# Finding the thickness of a film with (10-10) faces at which HgTe (P3_221) reaches the wanted band gap

We look for the thickness of a film with (10-10) faces at which HgTe (P3_221) has a band gap of 1.262 eV, within 0.007 eV. All runs use HSE06@PBE in GPAW. The structures used here had been relaxed with PBE. At present, runs can be done only at 5.5, 9.6, 13.7 and 17.8 Å.

The first result, at 5.5 Å, is 0.863 eV.

Since the first run, at an extreme setting, came out too low, settings on only one side are left. Next: 9.6 Å, giving 1.246 eV.

The last step moved toward the target without reaching it. At 17.8 Å, further on, the result is 1.343 eV.

Between 9.6 Å and 17.8 Å lies the target, so we run at 13.7 Å. It gives 1.264 eV.

This is within tolerance of the target, so the search ends.